For ZrHfTe2Se2 (Pm), we are looking for the strain along [001] under uniaxial stress that gives a volume per atom of 26.10 Å³ within 0.02 Å³. Each run is a PBE+D3(BJ) calculation in VASP. For now, the set of settings we can run is limited to -2.4, -1.6, -0.8 and 0 %.

First up is the run at 0 %, which gives 26.49 Å³. So far the result is too high. Since stretching a crystal usually gives it more volume, we moved to -0.8 % next, and that gave 26.36 Å³. From the last two points, a straight line hits the target at roughly -2.40 %. The closest setting on offer is -2.4 %, with a result of 26.09 Å³. With that inside the tolerance, we can stop. The search used three runs altogether.